Finding a wanted band gap among crystals that contain lanthanum

Which of 8 crystals that contain lanthanum has a band gap of 3.855 eV, to within 0.100 eV? We calculate the band gap one candidate at a time with PBE+rVV10L in VASP. The structures used here come from an earlier relaxation with LDA. The mean atomic mass is already known for every candidate and is listed below.

| candidate | structure | mean atomic mass (u) |
|---|---|---|
| La2ScV | Pmm2 | 93.4 |
| La2ScHf | Pmm2 | 125.3 |
| LaScTa2O8 | C2 | 56.1 |
| La2ScTa | Pmm2 | 125.9 |
| LaScNb2O8 | C2 | 41.5 |
| La2ScTi | Pmm2 | 92.7 |
| LaLuAl2O6 | I-42m | 46.4 |
| LaScTaNbO8 | C2 | 48.8 |

Among crystals that contain lanthanum, a higher mean atomic mass has in earlier results mostly gone with a smaller band gap, and we use this to pick the next candidate.

1. The search begins with La2ScV. Its calculated band gap is 0.000 eV.
2. The result is below the target. Next is LaLuAl2O6, with a lower mean atomic mass of 46.4 u, which gives 3.856 eV.

The search ends here, since this crystal is the one sought.